The question addressed here is which strain along [0001] under uniaxial stress gives Ti4AlCoN2 (P-6m2) a transverse strain of 0.316 %, with a tolerance of 0.070 %. The answer is obtained from r2SCAN calculations in GPAW 26.7.0. Calculations are available only at the following settings: -3, -1.5, +1.5 and +3 %.

Starting at +1.5 %, the value obtained is -0.324 %.

With the value too low, the relation that a crystal that is stretched in one direction usually shrinks across it determines the side on which to continue. The run at -1.5 % returns 0.360 %.

This result is within the tolerance, and the search ends after two runs.